**Search over share of In replaced by Al for a specified volume per atom of GaIn3AsP3 (Cm)**

This memo sets out a search for the share of In replaced by Al giving GaIn3AsP3 (Cm) a volume per atom of 22.8 Å³ within 0.2 Å³, using SevenNet-0 calculations in SevenNet. Calculations can only be run at the following settings: 0, 33.3, 66.7 and 100 %.

We began at 100 %, which gives 21.5 Å³. The initial run was made at a limit of the range, and its value is below the target. With only one side left to explore, the next run is 66.7 %. The result is 22.8 Å³. That lies within tolerance, and no further runs are needed.